Among 14 crystals of space group I422, I searched for one with an elastic constant C12 of 90 GPa, within 4 GPa. The calculations used MACE-MPA-0 in MACE 0.3.16, one candidate per run. From earlier calculations we have the formation energy for each candidate:

\begin{tabular}{lr}
\hline
candidate & formation energy (eV/atom) \\
\hline
Al4CuAg & -0.0237 \\
ZnAl4Ni & -0.2167 \\
Al4CuIr & -0.4678 \\
SrCaO4 & -1.9493 \\
Al4CuRu & -0.3903 \\
Ta4NiRu & -0.1995 \\
In4NiCu & -0.0642 \\
Al4CoPt & -0.5726 \\
AuRhBi4 & -0.0349 \\
Zr4CoAu & -0.2841 \\
Zr4CoCu & -0.1751 \\
MnFeSi4 & -0.2509 \\
MnFeGe4 & -0.0442 \\
CoAuPb4 & 0.1499 \\
\hline
\end{tabular}

Earlier results for crystals of space group I422 show that those with a higher formation energy mostly have a lower elastic constant C12. I used that to choose among the candidates.

The first candidate is SrCaO4. Its elastic constant C12 comes out as 125 GPa.

The value is too high. Next came Al4CoPt, with a higher formation energy of -0.5726 eV/atom. That gives 141 GPa.

The rule of thumb doesn't hold for Al4CoPt. Its result moved away from the target, so formation energy is not the whole story. Being too high, the result points towards a higher formation energy, so Al4CuAg is tried next. Its formation energy is -0.0237 eV/atom, and it yields 88 GPa.

This is the one. The search among the crystals stops here.